The task is to identify which of 9 crystals with the cubic perovskite structure has a band gap of 3.81 eV, within 0.20 eV. The band gap is calculated with PBE+D4 in the unnamed plane-wave code, one candidate at a time. For all candidates, the mean atomic mass is available in advance, as shown below.

| candidate | mean atomic mass (u) |
|---|---|
| CsPbI3 | 144.2 |
| KMgF3 | 24.1 |
| CsSnI3 | 126.5 |
| CsPbCl3 | 89.3 |
| TlCdF3 | 74.8 |
| BaSnO3 | 60.8 |
| CsPbBr3 | 116.0 |
| RbZnF3 | 41.6 |
| RbCaF3 | 36.5 |

Among crystals with the cubic perovskite structure, a higher mean atomic mass has in earlier results mostly gone with a smaller band gap, and the selection is guided accordingly.

The search begins with CsSnI3, which gives 0.26 eV.

The value is below the target. A lower mean atomic mass is therefore sought, and BaSnO3 (60.8 u) is calculated next, giving 0.70 eV.

Since the result is too low, the search moves to a lower mean atomic mass. The candidate KMgF3, whose mean atomic mass is 24.1 u, gives 7.06 eV.

A straight line through the last two results puts the target at a mean atomic mass of about 42.9 u. Of the remaining candidates, RbZnF3 comes closest, at 41.6 u, and gives 3.75 eV.

This result matches the target within the tolerance, so the crystal is the one being looked for. The search required four runs.